**Searching crystals of space group R3m for a target shear modulus**

This search asks which of 11 crystals of space group R3m has a shear modulus of 92.7 GPa to within 3.0 GPa. Candidates are calculated one by one with MACE-MPA-0, using MACE. From earlier calculations, the candidates have the following mean nearest-neighbour distances.

```
candidate   mean nearest-neighbour distance (Å)
ZnAu2Sn2Pb                                 2.82
GePb9                                      2.94
Si7Ge3                                     2.38
ZrVC2                                      1.97
Zn2CdCu2O5                                 2.01
Al3GaInN5                                  1.93
VTl3Se3S                                   2.56
LaCeZn17                                   2.66
TiTa2Co9                                   2.50
GaB6P7                                     1.98
YVNi2Sn2                                   2.53
```

Among crystals of space group R3m, a larger mean nearest-neighbour distance has in earlier results mostly gone with a lower shear modulus, and we use this to pick the next candidate.

1. The first candidate is VTl3Se3S, and its shear modulus comes out as 9.2 GPa.
2. Too low, so we pick a smaller mean nearest-neighbour distance. For Al3GaInN5, with 1.93 Å, we get 91.2 GPa.

This crystal is the one we were looking for.